For SrSi2 (P4_132), the question is which biaxial strain in the (001) plane gives a mean nearest-neighbour distance of 2.6882 Å, with a tolerance of 0.0005 Å. The runs use SevenNet-0 in SevenNet 0.13.0. Calculations are available only at 0, +0.75, +1.5 and +2.25 %.

A first run at +1.5 % yields 2.6851 Å. This is below the target. One run does not show which way to go, so a second run is made at +0.75 %. It gives 2.6882 Å. This meets the target of 2.6882 Å within the tolerance, which ends the search.